### Selecting one of the sodium-doped crystals by its change in volume per atom

The aim is to find, among 10 sodium-doped crystals, one with a change in volume per atom of 0.5 % ± 0.1 %. Candidates are calculated one by one with r2SCAN+rVV10 in the unnamed plane-wave code.

The table below lists the distance to the site's neighbours of each candidate from earlier calculations.

| candidate | crystal structure | defect | mean distance to neighbours (Å) |
|---|---|---|---|
| ZrO2 | P2_1/c | Na-doped, cell of 24 atoms | 2.3164 |
| BiFeO3 | R3c | Na-doped, cell of 40 atoms | 2.2095 |
| K2PdCl4 | P4/mmm | Na-doped, cell of 28 atoms | 3.0578 |
| InP | wurtzite | Na-doped, cell of 36 atoms | 2.6879 |
| SiGe | zinc blende | Na-doped, cell of 54 atoms | 2.7595 |
| LiO | P6_3/mmc | Na-doped, cell of 72 atoms | 2.2234 |
| SnPb5Te4S2 | Pm | Na-doped, cell of 24 atoms | 3.1079 |
| MoS2 | P6_3/mmc | Na-doped, cell of 54 atoms | 2.5782 |
| Hf2Ti5NbSi8 | Pmm2 | Na-doped, cell of 32 atoms | 2.9461 |
| GeSb2Te4 | R3m | Na-doped, cell of 28 atoms | 3.1074 |

Earlier data on sodium-doped crystals show a trend. A larger distance to the site's neighbours mostly comes with a smaller change in volume per atom. We start with Na-doped InP, which gives 0.8 %. Too high. Next is Na-doped SiGe, whose distance to the site's neighbours is larger at 2.7595 Å. The result is 0.8 %. The value is above the target, so we pick a larger distance to the site's neighbours. Na-doped Hf2Ti5NbSi8 has 2.9461 Å and gives 0.6 %. This crystal is the one that was looked for.